# Setting the strain normal to the plane of Al4N3F3 (C2) by adjusting the biaxial strain in the (001) plane

At what biaxial strain in the (001) plane does Al4N3F3 (C2) reach a strain normal to the plane of 1.113 %, to within 0.100 %? Calculations with PBE in GPAW answer this. Any answer must be taken from the settings that can actually be run, which are -2, -1, +1 and +2 %.

A first calculation at -1 % yields 0.570 %. So far the result is too low, and we know that a crystal that is stretched in a plane usually gets thinner across it. That points to -2 % as the next setting. It gives 1.159 %. This meets the target of 1.113 % within the tolerance, so no further runs are needed.